HfWN2 (P-6): setting the volume per atom by changing the biaxial strain in the (0001) plane

At which biaxial strain in the (0001) plane does the volume per atom of HfWN2 (P-6) reach 11.944 Å³, within 0.020 Å³? Calculations with PBE in VASP answer this. Only the values 0, +0.8, +1.6 and +2.4 % can be sampled in the calculations.

At 0 %, the first run gives 11.664 Å³. The value is too low at this point. We moved to +0.8 %, since stretching a crystal usually gives it more volume. The new value is 11.805 Å³. From a straight line through the last two points, the target lies at about +1.59 %. The run at +1.6 % gives 11.949 Å³. This value is close enough to the target. The search is complete after three runs.